### Screening of crystals that contain gallium for a given mean nearest-neighbour distance

Calculations with r2SCAN in VASP 6.6.1 are made for one candidate at a time to find which of 8 crystals that contain gallium has a mean nearest-neighbour distance of 2.0139 Å to within 0.0100 Å. Candidates and their known mean atomic masses:

| candidate | structure | mean atomic mass (u) |
|---|---|---|
| Ga4Sb2AsP | Cm | 78.5 |
| Ti4AlGaC2 | P-6m2 | 39.0 |
| AlGa3SbAs3 | R3m | 72.8 |
| Y2Ga8Co | P4/mmm | 72.2 |
| Al2Ga4As3P3 | P3m1 | 54.2 |
| Al2GaN3 | I4/mmm | 27.6 |
| GaSi | rock salt | 48.9 |
| Ga6SbAs2P3 | Pm | 65.2 |

The choice of candidates follows a trend seen earlier for crystals that contain gallium. Where the mean atomic mass is higher, the mean nearest-neighbour distance is mostly larger as well. First candidate: AlGa3SbAs3. Calculated mean nearest-neighbour distance: 2.4920 Å. Above target. The next candidate, Al2GaN3, has a lower mean atomic mass of 27.6 u and returns 2.0199 Å. The value agrees with 2.0139 Å within tolerance, which identifies this crystal as the one being searched for.